### Picking a crystal by band gap from among crystals that contain rubidium

Among 10 crystals that contain rubidium, we are looking for one with a band gap of 6.009 eV, within 0.400 eV. We compute the band gap for one crystal after another, using HSE03 in VASP 6.6.1. The geometry of each crystal comes from an earlier relaxation with PBEsol. Here is the mean atomic mass of each candidate, known before the search starts.

| candidate | structure | mean atomic mass (u) |
|---|---|---|
| Rb4MoS4 | P-43m | 62.90 |
| Rb2KBiF6 | Fm-3m | 53.30 |
| Rb2GaAuCl6 | Fm-3m | 65.03 |
| RbKMg2F6 | Fm-3m | 28.72 |
| RbMgF3 | cubic perovskite | 33.35 |
| Cs3RbCuIrC4 | P3m1 | 78.80 |
| CsRbGeI6 | F-43m | 116.93 |
| Rb4WS4 | P-43m | 72.66 |
| CsRbHfI6 | F-43m | 128.70 |
| CsRbSnI6 | F-43m | 122.05 |

Among crystals that contain rubidium, earlier results show that a higher mean atomic mass mostly comes with a smaller band gap. This guides which candidate we try next. Our first choice is Cs3RbCuIrC4, and we get 1.290 eV. As the result falls short of the target, RbMgF3, with a lower mean atomic mass of 33.35 u, is calculated next and gives 9.308 eV. A straight line through the two latest results crosses the target at a mean atomic mass of about 52.05 u. So we pick Rb2KBiF6, with 53.30 u, and get 5.899 eV. This is the crystal we were looking for, so the search ends here.